**Finding the thickness of a film with (001) faces at which InP (rock salt) reaches a set work function**

The task is to find the thickness of a film with (001) faces at which InP (rock salt) has a work function of 4.769 eV, within 0.020 eV. The runs use PBE in GPAW. Runs can be done only at 5.5, 8.3, 11.1 and 13.8 Å.

The first run, at 13.8 Å, gives 4.623 eV. Result of the first run: too low, at an extreme setting. That leaves the settings on one side only. Next: 11.1 Å, which gives 4.627 eV. Not far enough yet, so the search continues past the last setting to 5.5 Å, with 5.038 eV. The runs at 5.5 Å and 11.1 Å bracket the target. A run at 8.3 Å, between them, gives 4.777 eV. Since this lies within the tolerance of the target value, no further runs are needed.